For Pb2TeSe (R-3m), we search for the biaxial strain in the (0001) plane that brings the strain normal to the plane to 0.8 %, accepting any result within 0.1 %. All runs use PBE in CP2K 2026.2. Runs are available at -1, -0.5, +0.5 and +1 % and at no other settings.

We begin at −1 % and obtain 1.0 %. The value obtained so far is too high. Since a crystal that is stretched in a plane usually gets thinner across it, the next run uses −0.5 %, which gives 0.5 %. The target of 0.8 % is bracketed by the results of the adjacent settings −1 % and −0.5 %, and neither result lies within the tolerance. This ends the search without a match. The best available is −1 %, with 1.0 %, while a straight line between the two results gives about −0.80 % as the setting that would reach the target.